### Setting the minimum direct gap of BAs (wurtzite) by varying the biaxial strain in the (0001) plane

The biaxial strain in the (0001) plane at which the minimum direct gap of BAs (wurtzite) reaches 2.05 eV, within 0.04 eV, is sought by calculations with TASK in GPAW 26.7.0. All calculations were performed on structures relaxed with PBE. Calculations are available for -2, -1, 0, +1 and +2 % only.

At 0 %, the first run yields 2.56 eV. The value is too high. Since one run does not show which way to go, a second run is made at -2 %, giving 2.85 eV. The direction was wrong, so the setting is changed to +2 %, on the opposite side. At +2 %, 2.04 eV is obtained. This result lies within the tolerance, so no further runs are made.